At which biaxial strain in the (0001) plane does the density of Li2AgAuSn2 (P-6m2) reach 8.48 g/cm³, within 0.02 g/cm³? Calculations with LDA in VASP answer this. Calculations can be run at -2, -1, 0, +1 and +2 % only.

Starting at 0 % gives 8.34 g/cm³. So far the result is too low, and because stretching a crystal usually lowers its density, the search moves to -1 %: 8.48 g/cm³. With 8.48 g/cm³, the run at -1 % meets the target after two runs.